This section asks one question. What biaxial strain in the (11-20) plane gives TiSiC2 (P6_3mc) a density of 3.675 g/cm³, within 0.008 g/cm³? Runs with PET-MAD-S 1.6+D3(BJ) in UPET settle it. We can compute results at -1.6, -0.8, 0, +0.8 and +1.6 %, and at no other setting.

We start at 0 %. The result is 3.592 g/cm³. The current result is too low. Because stretching a crystal usually lowers its density, the search turned to −1.6 %, which gave 3.673 g/cm³. The result lies within the tolerance. No further runs are needed.